# Tuning the density of MgZn5O6 (R3) by biaxial strain in the (10-10) plane

The aim was to find the biaxial strain in the (10-10) plane at which MgZn5O6 (R3) has a density of 5.352 g/cm³, to within 0.010 g/cm³, using PBEsol calculations in VASP 6.6.1. Calculations are available only at -3, -1.5, 0, +1.5 and +3 %, so the answer is limited to these settings.

A first calculation at 0 % yields 5.219 g/cm³. Given that stretching a crystal usually lowers its density, a value that is too low points toward -1.5 %, and the run there gave 5.286 g/cm³. From a straight line through the two latest points, the target should lie at about -3.0 %. The closest setting, -3 %, gives 5.351 g/cm³. The target, 5.352 g/cm³, is thus reached within the tolerance after three runs, and the search ends.

For reference, the runs just described are summarised below in the order in which they were performed.

```
strain (%),density (g/cm³)
0,5.219
-1.5,5.286
-3,5.351
```